### The pressure at which Se (R-3) reaches a target volume per atom

This section records a search for the pressure that brings the volume per atom of Se (R-3) to 25.97 Å³, with a tolerance of 0.30 Å³. All runs use HSE06+D3 in VASP 6.6.1. Calculations are available only at the following settings: 0, 1.5, 3 and 4.5 GPa.

A first calculation at 0 GPa gives 29.64 Å³.

As the result to date is too high, and because pressure lowers the volume per atom, the search moves to 1.5 GPa. This gives 25.90 Å³.

That is close enough to 25.97 Å³, and no further runs are made. In total two runs were needed.

Interpolated between the runs, the setting for exactly 25.97 Å³ is about 1.47 GPa.